This record asks which of 10 crystals with the fluorite structure has an elastic constant C12 of 12.9 GPa, to within 3.0 GPa. The elastic constant C12 is calculated for one candidate at a time with PBEsol in GPAW 26.7.0.

The table below lists the volume per atom of each candidate, taken from earlier calculations.

```
candidate  volume per atom (Å³)
SrCl2                     27.40
BaCl2                     31.69
CaCl2                     24.21
PtSn2                     22.36
SrBr2                     32.61
AuSb2                     25.88
NiCu2                     13.15
BaF2                      19.52
MgF2                      10.04
SrI2                      41.26
```

For crystals with the fluorite structure, earlier results link a larger volume per atom to a lower elastic constant C12 in most cases, so candidates were chosen with this in mind.

Starting with MgF2, the calculated elastic constant C12 is 30.3 GPa. As the result exceeds the target, the next candidate has a larger volume per atom. NiCu2 (13.15 Å³) yields 134.7 GPa. The rule of thumb fails for NiCu2: its result is further from the target than before. Volume per atom therefore cannot be the only factor, and the search continues. To bring the value down, a candidate with a larger volume per atom is needed. SrI2, whose volume per atom is 41.26 Å³, gives 10.8 GPa. The search ends with this crystal, whose result is within the tolerance.